This entry seeks, among 11 crystals of 5 elements, one with an effective hole mass of 0.14 mₑ, within 0.03 mₑ. The effective hole mass is calculated for one candidate at a time with PBEsol in VASP. Each candidate's band gap, taken from earlier calculations, is shown in the following table.

| candidate | structure | band gap (eV) |
|---|---|---|
| Y2Sc4AlGaN8 | Fmmm | 0.36 |
| CsKSI3Br3 | R3m | 0.66 |
| Ga2Cd2BiSbS8 | C2 | 0.93 |
| Cs2CdSnBr5Cl | Amm2 | 0.47 |
| Al3Ga2InAs3P3 | P1 | 1.05 |
| Al2B4Sb2As3P | Cm | 0.38 |
| Zn6Cd2TeSeS6 | Pm | 0.55 |
| Ba3Al3Si2GeH3 | R3 | 0.65 |
| Mg2ZnAl2Si3N8 | Pm | 2.11 |
| Mg2ZnCdSeS3 | Amm2 | 1.52 |
| Zn2CdHgSe2S2 | Pm | 0.35 |

Within crystals of 5 elements, earlier results link a larger band gap to a larger effective hole mass in most cases, which guides the choice of candidates.

For Ga2Cd2BiSbS8, the first candidate, the calculation gives 0.76 mₑ. With the result too high, Zn2CdHgSe2S2 is chosen for its smaller band gap of 0.35 eV. It returns 0.13 mₑ. Here the crystal that was looked for is found, and no further candidates are needed.